**Finding the biaxial strain in the (001) plane that gives NbWMoSi6 (Fmm2) a target in-plane stress**

Using PBE in Quantum ESPRESSO 7.5, we looked for the biaxial strain in the (001) plane at which the in-plane stress of NbWMoSi6 (Fmm2) equals -6.779 GPa to within 1.000 GPa. Only the settings -2.4, -1.2, +1.2 and +2.4 % are available for runs, so the search is limited to these.

A first run at +2.4 % comes out at 10.662 GPa. Our current value is too high. Physics points the way here: more stretching needs more tensile stress. Following that, we moved to -1.2 % and obtained -6.647 GPa. With -6.647 GPa at -1.2 %, the target of -6.779 GPa is met, and the search ends after two runs.